**Determination of the biaxial strain in the (001) plane yielding a specified mean nearest-neighbour distance for PdPtSi2 (Pmn2_1)**

The question is at which biaxial strain in the (001) plane the mean nearest-neighbour distance of PdPtSi2 (Pmn2_1) comes to 2.4280 Å, within 0.0005 Å. It was answered by calculations with r2SCAN using VASP 6.6.1. Results can be obtained at 0, +1, +2 and +3 %, and at no other settings.

The search was begun at 0 %, where 2.4243 Å was obtained.

The result up to this point was too low. This, together with the fact that stretching a crystal usually moves its atoms apart, led to +2 % being calculated next, and 2.4316 Å was obtained.

A linear estimate from the last two runs places the target near +1.0 %. The run was made at +1 %, the closest setting available, and gave 2.4282 Å.

This lies within the tolerance, and the search was ended after three runs.